# Volume per atom across crystals of space group Fdd2: a targeted search

The question is which of 11 crystals of space group Fdd2 reaches a volume per atom of 31.03 Å³ to within 0.50 Å³. Candidates are calculated one after another with PBE+U in VASP 6.6.1. Already available for all candidates is the mean atomic mass, tabulated below.

| candidate | mean atomic mass (u) |
|---|---|
| V2CdP2O10 | 29.08 |
| CoAg2Si2O6 | 38.80 |
| V2MnP2O10 | 25.25 |
| SrV2P2O10 | 27.43 |
| Eu3Sb2As2 | 121.32 |
| Cr2Te2O9 | 38.71 |
| NiAg2Si2O6 | 38.78 |
| Eu2AlPd2 | 108.75 |
| MnTl2Ge2O6 | 64.09 |
| Na2FeGe2O6 | 31.19 |
| NaTiNi2F10 | 27.02 |

Among crystals of space group Fdd2, earlier calculations indicate that a higher mean atomic mass usually goes with a larger volume per atom, and the search is guided accordingly.

The first candidate is Cr2Te2O9, and its volume per atom comes out at 13.66 Å³.

Below target. Next: Eu3Sb2As2, higher mean atomic mass (121.32 u). Result: 31.19 Å³.

This crystal is therefore the one sought, and no further candidates are examined.